### Pressure needed for the target volume per atom of Pt2Si (I4/mmm)

We look for the pressure at which Pt2Si (I4/mmm) has a volume per atom of 14.68 Å³, within 0.02 Å³. All runs use LDA in Quantum ESPRESSO. Calculations can be run at 0, 2.5, 5 and 7.5 GPa and at no other settings.

Starting at 2.5 GPa gives 14.82 Å³. The value so far is too high. Since pressure lowers the volume per atom, the next run used 7.5 GPa, which gave 14.55 Å³.

A linear estimate from the last two runs puts the target near 5.1 GPa. We run at 5 GPa, the closest available setting, and get 14.68 Å³. This is close enough to the target, and the search ends after three runs.

The runs described above are collected below in the order they were carried out.

<table>
<tr><th>pressure (GPa)</th><th>volume per atom (Å³)</th></tr>
<tr><td>2.5</td><td>14.82</td></tr>
<tr><td>7.5</td><td>14.55</td></tr>
<tr><td>5</td><td>14.68</td></tr>
</table>